**Searching among crystals of space group Cm for a given maximum zone-centre phonon frequency without LO shift**

This section searches 12 crystals of space group Cm for a crystal with a maximum zone-centre phonon frequency without LO shift of 438.0 cm⁻¹, to within 9.0 cm⁻¹. Each candidate in turn is calculated in UPET 0.3.1 with PET-OMat-S+D3(BJ). For every candidate the bulk modulus is already known from earlier calculations. The table below collects these values.

```
candidate	bulk modulus (GPa)
AlGa5Sb6	49.06
Al2Ga5InSb8	50.08
B2PN	184.29
Al2Ga5InAs8	64.93
BeCd5SeS5	59.95
Al2Ga5InP8	80.45
Al3SbAsP	69.85
Bi5SbTe8Se	39.19
ZnCd5SeS5	58.70
As4Se3S3	30.35
AlGa2SbP2	70.20
AlGaIn4Sb6	44.95
```

Previous results for crystals of space group Cm indicate that a higher bulk modulus mostly comes with a higher maximum zone-centre phonon frequency without LO shift. Candidates are chosen with this in mind. We begin with Bi5SbTe8Se, which gives 150.6 cm⁻¹. With the last value too low, Al2Ga5InP8 is taken next, as its bulk modulus (80.45 GPa) is higher. The calculation yields 458.2 cm⁻¹. A straight line through the last two results puts the target at a bulk modulus of about 77.74 GPa. Of the crystals left, AlGa2SbP2 comes nearest, at 70.20 GPa, and gives 432.8 cm⁻¹. That matches the target of 438.0 cm⁻¹ within the tolerance, so this is the crystal that was looked for.